Searching for a wanted density across crystals of space group C2/m that contain tellurium

Here we search among 9 crystals of space group C2/m that contain tellurium for a density of 7.4 g/cm³. A result within 0.1 g/cm³ counts as a match. We calculate the candidates one after another with PET-OMat-S+D3(BJ) in UPET.

Before we start, it helps to look at the known mean atomic mass of each candidate, listed below.

```
candidate     mean atomic mass (u)
Sb2Te3                       125.3
As2Te3                       106.5
Sb4Te3S3                      96.6
Bi2Te3                       160.2
ZnPTe3                        95.8
BiSb3Te6                     134.0
Bi4Sb2Te9                    148.5
Sb2As2Te3Se3                 101.3
Sb2As2Te3S3                   87.2
```

Let us use what is already known about crystals of space group C2/m that contain tellurium. For these crystals, earlier results show that a higher mean atomic mass mostly comes with a higher density, and this helps us decide which candidate to try.

The first candidate is Sb2As2Te3Se3. Its density comes out as 6.2 g/cm³. Since the value is too low, a crystal with a higher mean atomic mass is chosen next. This is BiSb3Te6, with 134.0 u, and it gives 6.9 g/cm³. From a straight line through the two most recent results, we aim for a mean atomic mass of about 157.4 u. The nearest candidate left is Bi2Te3, at 160.2 u, and the calculation gives 7.9 g/cm³. If we draw a straight line through the last two results, it reaches the target at a mean atomic mass of roughly 147.1 u. The closest remaining candidate is Bi4Sb2Te9 (148.5 u), which gives 7.4 g/cm³. That is within the tolerance, which means we have found the crystal we wanted.